## Finding the biaxial strain in the (001) plane that gives Hf2Ti2VN5 (C2/m) a chosen mean nearest-neighbour distance

We want to find the biaxial strain in the (001) plane at which the mean nearest-neighbour distance of Hf2Ti2VN5 (C2/m) reaches 2.105 Å, within 0.001 Å. To answer this, we run MACE-MPA-0 calculations in MACE. Keep in mind that runs are possible at -1, 0, +1 and +2 % and at no other settings.

At -1 %, the first calculation yields 2.098 Å.

The result is too low. Physics helps with the next choice here: stretching a crystal usually moves its atoms apart. Following this, we move to +1 %, which gives 2.111 Å.

By a linear estimate through the last two runs, the target lies near +0.1 %. The run at 0 %, the nearest available setting, gives 2.105 Å.

Since this falls within the tolerance, the search ends after three runs.